Among 11 crystals that contain thorium, which one has a maximum zone-centre phonon frequency without LO shift equal to 367.6 cm⁻¹, to within 10.0 cm⁻¹? We answer this by calculating the maximum zone-centre phonon frequency without LO shift of candidates in turn, using PET-OMat-S in UPET.

From earlier calculations, the bulk modulus of each candidate is already known, as listed below.

<table>
<tr><th>candidate</th><th>bulk modulus (GPa)</th></tr>
<tr><td>ThInTe (P4/nmm)</td><td>64.49</td></tr>
<tr><td>ThRu2Ge2 (I4/mmm)</td><td>154.72</td></tr>
<tr><td>ThFe2Si2 (I4/mmm)</td><td>150.59</td></tr>
<tr><td>ThNi2Si2 (I4/mmm)</td><td>148.76</td></tr>
<tr><td>ThNi5 (P6/mmm)</td><td>159.34</td></tr>
<tr><td>ThBi2 (P4/nmm)</td><td>62.26</td></tr>
<tr><td>ThRu2Si2 (I4/mmm)</td><td>161.67</td></tr>
<tr><td>ThRu2Sn2 (I4/mmm)</td><td>126.90</td></tr>
<tr><td>ThCo2 (P6/mmm)</td><td>102.03</td></tr>
<tr><td>Th2Zn (I4/mcm)</td><td>67.16</td></tr>
<tr><td>Th2Cu (I4/mcm)</td><td>65.30</td></tr>
</table>

Earlier results for crystals that contain thorium show that those with a higher bulk modulus mostly have a higher maximum zone-centre phonon frequency without LO shift. We use this to guide the choice. Starting with ThFe2Si2, the calculation gives 411.1 cm⁻¹. The result is above the target. The next candidate should have a lower bulk modulus, and ThRu2Sn2, at 126.90 GPa, gives 252.3 cm⁻¹. A linear estimate from the last two results points to a bulk modulus of roughly 144.10 GPa. Among those not yet tried, ThNi2Si2 lies nearest with 148.76 GPa, and we obtain 367.7 cm⁻¹. That matches the target of 367.6 cm⁻¹, so this crystal is the one sought.